Among 11 crystals of space group C2, one with a minimum direct gap of 7.773 eV, within 0.300 eV, is sought. The minimum direct gap is obtained with G0W0@PBE in VASP, one candidate per run. The crystal structures were relaxed with PBEsol before these calculations.

The following table gives the known mean atomic mass of each candidate.

```
candidate   mean atomic mass (u)
Si3GeO8                    23.74
GePb2O6                    64.78
Ge2SnO6                    40.00
Si2CO6                     18.24
LaScSi2O7                  32.00
Ga2Cu2SeS3                 55.21
B3BiO6                     33.74
ZrSi2O6                    27.04
SiGeO4                     27.45
SnCO4                      32.45
ZrHfSe2S2                  81.96
```

The candidates are crystals of space group C2. For such crystals of space group C2, earlier results link a higher mean atomic mass with a smaller minimum direct gap in most cases. The choice relies on this link. The first calculation, for SiGeO4, yields a minimum direct gap of 7.426 eV. The result is too low, so the next candidate has a lower mean atomic mass: ZrSi2O6, at 27.04 u. It gives 7.804 eV. This crystal is the one that was looked for, and the search ends here.